Among 15 crystals of four elements, a crystal with a Debye temperature of 280.5 K, to within 10.0 K, was sought. Candidates were calculated one after another with MACE-MPA-0, using MACE. The following table records the volume per atom of the candidates, taken from calculations made earlier.

| candidate | volume per atom (Å³) |
|---|---|
| HfTiCrN3 (Imm2) | 10.01 |
| Sc8AlInN10 (P4/m) | 11.30 |
| Hf2SiGeO8 (I-4) | 10.25 |
| ZnGaCuIr (I-4m2) | 13.71 |
| TiNbSi2Ge2 (C2) | 15.30 |
| La2CrNiO6 (Fm-3m) | 11.88 |
| TiW3Si2C6 (P31m) | 11.93 |
| Ti2ZnCdO6 (R3) | 11.44 |
| VMnAsP (P3m1) | 13.84 |
| MgZn2Hg2S5 (Imm2) | 23.34 |
| In4AgAu3O8 (Imm2) | 15.58 |
| Ni5PtSi4Ge2 (Pm) | 12.63 |
| HfSiGeN4 (Pm) | 13.25 |
| TiNbPC (P4/mmm) | 12.82 |
| TiCr2MoN4 (P2/m) | 9.06 |

In earlier results for crystals of four elements, crystals whose volume per atom was larger mostly had a lower Debye temperature. Candidates were chosen with this in mind. The first calculation, for Hf2SiGeO8, yielded 535.5 K. To lower the result, a candidate with a larger volume per atom was selected, namely In4AgAu3O8 (15.58 Å³). It gave 273.7 K. The crystal was therefore the one sought, and the search concluded.